Which of 13 crystals of three elements has a shear modulus of 18 GPa, within 3 GPa? The shear modulus is calculated with SevenNet-0 in SevenNet, one candidate at a time.

From earlier calculations, the mean nearest-neighbour distance is already known for each candidate:

```
candidate	mean nearest-neighbour distance (Å)
SiSn3O8 (R-3)	1.92
InAuSn (P4/nmm)	2.92
MnCdSe2 (I4_1/amd)	2.77
HfSi5N8 (Pm)	1.76
MgGeO3 (R32)	1.95
Co2CuAg (R3m)	2.49
CuPdSn2 (P-3m1)	2.69
NiPt3Si4 (P2_1/m)	2.39
NiCu2Sn (P2_1/m)	2.60
Nb5VPt2 (P-4m2)	2.63
SrPb2F6 (P-3m1)	2.56
AlCoCu2 (P-3m1)	2.57
Ni2SiGe (P2_1)	2.39
```

The choice is guided by earlier results for crystals of three elements, where a lower shear modulus is mostly found together with a larger mean nearest-neighbour distance.

As a first candidate, Co2CuAg gives 34 GPa. That is too high, so the next candidate should have a larger mean nearest-neighbour distance: CuPdSn2, with 2.69 Å. It gives 15 GPa. Here the search ends, since this is the crystal we wanted.